**NbMoN2 (P-6m2): setting the strain normal to the plane by biaxial strain in the (0001) plane**

The question is which biaxial strain in the (0001) plane brings the strain normal to the plane of NbMoN2 (P-6m2) to -1.30 %, within 0.10 %. Calculations with PBEsol in VASP answer it. Runs are possible only at -2, -1, +1 and +2 %.

Starting at +1 % yields -0.64 %.

The value so far is too high. It is known that a crystal that is stretched in a plane usually gets thinner across it. This points to +2 %. The run there gave -1.27 %.

This is close enough to -1.30 %. The search is complete.